The aim is to find, among 13 crystals that contain platinum, a crystal whose maximum zone-centre phonon frequency without LO shift equals 1836 cm⁻¹ to within 8 cm⁻¹. Candidates are evaluated successively by PET-OMat-S calculations with UPET 0.3.1.

Known values of mean atomic mass for the candidates are given below.

```
candidate            mean atomic mass (u)
Nb4Pt3P8 (P-4m2)                     80.3
Zn3Pt3Bi2 (Pmm2)                    149.9
Cu4Ag3Pt (Pmm2)                      96.6
MnFe2Pt9 (P4/mmm)                   160.2
Na4PdPtC4 (P-3m1)                    44.2
Al6CoNi4Pt (P4/mmm)                  54.2
MnNi3Pt2 (P4/mmm)                   103.5
Fe2NiPt (P2/m)                       91.4
ZnNiAuPt (F-43m)                    129.0
ZrCo6Pt4Si2 (P-6m2)                  98.6
VPd2PtSi4 (Pm)                       71.4
SrPt2 (cubic Laves)                 159.3
PtBi4 (P4/nbm)                      206.2
```

Among crystals that contain platinum, previous calculations indicate that a higher mean atomic mass generally accompanies a lower maximum zone-centre phonon frequency without LO shift, and the selection is made accordingly.

For the first candidate, Fe2NiPt, the calculation yields 264 cm⁻¹. The value lies below the target. The next candidate, Na4PdPtC4, has a lower mean atomic mass of 44.2 u and gives 1834 cm⁻¹. With this result, the desired crystal has been found after two runs in total.